### Dependence of the change in volume per atom of Al2CoNi (P4/mmm) on pressure

Calculations with MACE-MPA-0 in MACE are used to determine the pressure at which Al2CoNi (P4/mmm) has a change in volume per atom of -5.47 %, within 0.30 %. Runs can be carried out at 4, 8, 12 and 16 GPa, and at no other settings.

For the first run, at 16 GPa, the value obtained is -7.15 %. Because the opening run at the extreme end of the range already produced a value below the target, the search could move in one direction only. At 12 GPa the result was -5.62 %. Since the target of -5.47 % is met within the tolerance, the search stops here.